This section searches 12 sheets that contain selenium for a crystal with a minimum direct gap of 1.897 eV, allowing a deviation of 0.050 eV. Calculations with PBEsol+D3(BJ) in GPAW are carried out for one candidate after another. Earlier calculations give the mean nearest-neighbour distance of each candidate, as listed in the following table.

| candidate | form | mean nearest-neighbour distance (Å) |
|---|---|---|
| HgSnSe2 | single layer | 2.6574 |
| BiSbTe2Se | single layer | 2.9356 |
| BiSbTeSe2 | parallel, Se over Bi | 2.8631 |
| In2SeS | parallel, S over a hollow | 2.5615 |
| SnPbSe2 | single layer | 2.7362 |
| SbAsTe2Se | single layer | 2.8110 |
| GaSe | turned 180°, Se over Se | 2.4409 |
| Al2TeSe | single layer | 2.5353 |
| In2TeSe | single layer | 2.7087 |
| Ga2SeS | 4 layers | 2.3933 |
| Ga2TeSe | 4 layers | 2.4877 |
| Al2SeS | single layer | 2.3716 |

Among sheets that contain selenium, a larger mean nearest-neighbour distance has mostly gone with a smaller minimum direct gap in earlier results, and the search makes use of this.

1. The calculation for HgSnSe2, the first candidate, gives 0.330 eV.
2. This is too low, so the next candidate should have a smaller mean nearest-neighbour distance: Al2SeS, with 2.3716 Å. It gives 2.640 eV.
3. Drawing a straight line through the two most recent results points to a mean nearest-neighbour distance near 2.4635 Å. Among the crystals left, GaSe, at 2.4409 Å, is nearest, and its result is 1.930 eV.

The target is reached with GaSe, at 1.930 eV. In total, three runs were needed.